# Screening crystals that contain gallium for a set value of maximum zone-centre phonon frequency without LO shift

We look for a crystal among 9 crystals that contain gallium with a maximum zone-centre phonon frequency without LO shift of 304 cm⁻¹, to within 30 cm⁻¹. Each run covers one candidate, with CHGNet 0.3.0 in the chgnet package. The table lists the volume per atom of each candidate as obtained in earlier calculations.

| candidate | structure | volume per atom (Å³) |
|---|---|---|
| Ca2VGaO6 | P2_1/c | 11.226 |
| Ga3Pt2 | P-3m1 | 17.185 |
| Ga4As3P | Pmm2 | 22.850 |
| Sr2VGaO6 | Fm-3m | 11.840 |
| GaInAs2 | P-4m2 | 26.678 |
| AlGa2As3 | Imm2 | 23.695 |
| CsGaTc2O6 | P4/mmm | 13.601 |
| GaBO3 | R-3c | 8.916 |
| Ga3As2N | I-4m2 | 19.278 |

Among crystals that contain gallium, a larger volume per atom has mostly gone with a lower maximum zone-centre phonon frequency without LO shift in earlier results, and the choice follows this.

Run 1, Sr2VGaO6: 839 cm⁻¹.

Since the value is too high, we pick Ga4As3P, whose volume per atom is larger at 22.850 Å³. The result is 256 cm⁻¹.

Too low. We move to a smaller volume per atom and take Ga3As2N (19.278 Å³), which gives 288 cm⁻¹.

That matches the target of 304 cm⁻¹, so this crystal is the one sought. The search ends after three runs.